Search over pressure for SrCaSn2O6 (P4/mmm). Goal: band gap = 3.52 eV within 0.07 eV. Runs: HSE06@PBE, GPAW. Structures relaxed beforehand with PBEsol. Runs are available only at 0, 4, 8 and 12 GPa.

Run 1, at 0 GPa: 3.34 eV. Result of the first run is below the target. That run already sat at the limit of the range, so the search can only move one way. 4 GPa gives 3.69 eV. Search ends without a match. The target, 3.52 eV, falls between the results for the adjacent settings 0 GPa and 4 GPa, and both miss the tolerance. 4 GPa comes closest with 3.69 eV. A straight line between them crosses the target near 2.1 GPa.